The question was at which biaxial strain in the (10-10) plane the volume per atom of Ni3Au3Sn2 (R-3m) would be 17.140 Å³, with a tolerance of 0.030 Å³. It was answered by runs with MACE-MPA-0 in MACE 0.3.16. The available settings were limited to 0, +1, +2 and +3 %, and no runs were made at other values.

The run at 0 % came first and gave 16.844 Å³. The value so far was too low. Since stretching a crystal usually gives it more volume, the next run used +2 %, which gave 17.090 Å³. The direction was right but the step too short, and a run further on, at +3 %, followed, giving 17.228 Å³. Neither +2 % nor +3 % gave a result within the tolerance, although the two settings were neighbours and their results enclosed the target of 17.140 Å³. Of the two, +2 % was closer, with 17.090 Å³. The target would have been reached at about +2.4 % on a straight line between them.